### Finding a target in-plane stress for YB2 (P6/mmm) by varying the biaxial strain in the (0001) plane

At which biaxial strain in the (0001) plane does the in-plane stress of YB2 (P6/mmm) reach 7.1 GPa, within 0.7 GPa? We answer this with calculations using PBE in CP2K. Runs are available at -2, -1, +1 and +2 % and at no other settings.

To begin, we try -2 %. The result is -7.7 GPa. The result is too low, and more stretching needs more tensile stress. Following that, we choose +1 % for the next run and obtain 3.7 GPa. From a linear estimate through the last two runs we get about +1.9 %, so we run at the nearest available setting, +2 %. It gives 7.2 GPa. This is within the tolerance of the target, so the search ends here after three runs.

To close this part, the following table gathers all the runs in the order they were carried out.

| strain (%) | in-plane stress (GPa) |
|---|---|
| -2 | -7.7 |
| 1 | 3.7 |
| 2 | 7.2 |